## The change in volume per atom of selenium-doped crystals and how to select by it

We want to find, among 9 selenium-doped crystals, a crystal with a change in volume per atom of 1.00 %, allowing 0.20 % either way. The change in volume per atom is calculated one candidate after another with MACE-MPA-0 in MACE.

The table below lists, for each candidate, the distance to the site's neighbours obtained in earlier calculations.

```
candidate,crystal structure,defect,mean distance to neighbours (Å)
AlN,wurtzite,"Se-doped, +0.75% biaxial strain in the (0001) plane, cell of 36 atoms",2.30
NaBr,rock salt,"Se-doped, cell of 32 atoms",2.88
Ba2SnO4,I4/mmm,"Se-doped, cell of 35 atoms",2.54
Zr2S,CdI2 type,"Se-doped, cell of 27 atoms",2.67
Ba2LaRuO6,R-3,"Se-doped, cell of 30 atoms",2.45
Ga4P3N,P-43m,"Se-doped, cell of 32 atoms",2.60
Mg2SiO4,spinel,"Se-doped, cell of 28 atoms",2.17
TiO2,P4_2/mnm,"Se-doped, cell of 48 atoms",2.43
ZrSO,P4/nmm,"Se-doped, cell of 24 atoms",2.95
```

For selenium-doped crystals, earlier results indicate that distance to the site's neighbours and change in volume per atom mostly run against each other. A larger distance to the site's neighbours tends to mean a smaller value of change in volume per atom, and we let this steer the search.

For Se-doped AlN, our first candidate, the result is 2.80 %. We are above the target and therefore move to a larger distance to the site's neighbours. For Se-doped Ba2LaRuO6, at 2.45 Å, we find 4.23 %. This time the rule of thumb fails: Se-doped Ba2LaRuO6 lies further from the target than before, so the distance to the site's neighbours cannot be all that counts. The search continues. Since the result is too high, we choose Se-doped NaBr, whose distance to the site's neighbours of 2.88 Å is larger. The calculation gives 2.65 %. This is too high, so we turn to a crystal with a larger distance to the site's neighbours: Se-doped ZrSO, whose distance to the site's neighbours is 2.95 Å. It gives 1.03 %. This is the crystal we were looking for, and it took four runs to find it.